Calculations with PBEsol in SIESTA are used to find the pressure that brings the mean nearest-neighbour distance of Pd2Pt2Si3Ge (Pm) to 2.4057 Å, within 0.0020 Å. Calculations can be done at 0, 5, 10, 15 and 20 GPa and at no other setting.

Starting at 0 GPa, the result is 2.4488 Å. It is known that pressure usually brings the atoms closer together. With the current value too high, the search continues at 5 GPa, which yields 2.4363 Å. A straight line through the two latest results crosses the target near 17.2 GPa. The closest available setting is 15 GPa, and it yields 2.4147 Å. A linear estimate from the last two runs puts the target at about 19.2 GPa. The nearest available setting, 20 GPa, gives 2.4046 Å. The result lies close enough to 2.4057 Å, so the search stops after four runs.

The runs discussed so far appear in the table below, in chronological order.

```
pressure (GPa)  mean nearest-neighbour distance (Å)
0                                            2.4488
5                                            2.4363
15                                           2.4147
20                                           2.4046
```